We search 11 films that contain nickel for one with a density of states near the Fermi level of 0.52 states/eV per atom to within 0.05 states/eV per atom, computing each candidate in turn with vdW-DF-cx in SIESTA 5.4.2.

The candidates and their mean nearest-neighbour distance, as obtained in earlier calculations, are:

```
candidate         crystal structure                     film  mean nearest-neighbour distance (Å)
NiGe(010)                      Pnma                    6.9 Å                                 2.34
AlNi2Pt2Si3(010)                  –  11 Å, Al at the surface                                 2.36
MnNi(110)                 CsCl type                    8.3 Å                                 2.44
Co3Ni(110)                   P4/mmm                    5.2 Å                                 2.42
HfCoNiSi2(100)                I-4m2                    7.5 Å                                 2.32
Al4Ni3(001)                    C2/m                    4.5 Å                                 2.41
Ni2Pt2Si3Ge(010)                  –  11 Å, Ge at the surface                                 2.37
FeNiPt2(110)                      –   8 Å, Ni at the surface                                 2.54
NiPt(110)                    P4/mmm                    9.5 Å                                 2.58
NiSi2(111)                 fluorite                   15.6 Å                                 2.34
NiPtSi2(010)                      –  11 Å, Si at the surface                                 2.35
```

For films that contain nickel, a higher density of states near the Fermi level has mostly been found together with a larger mean nearest-neighbour distance, and the selection relies on this. Starting with FeNiPt2(110), we obtain a density of states near the Fermi level of 0.86 states/eV per atom. The value is too high. Next comes MnNi(110), with a smaller mean nearest-neighbour distance of 2.44 Å, giving 0.62 states/eV per atom. Linear estimation gives a mean nearest-neighbour distance of about 2.40 Å for the target. Among the candidates left, Al4Ni3(001) lies nearest at 2.41 Å, and its result is 0.57 states/eV per atom. No further candidates need to be examined, since this crystal meets the tolerance.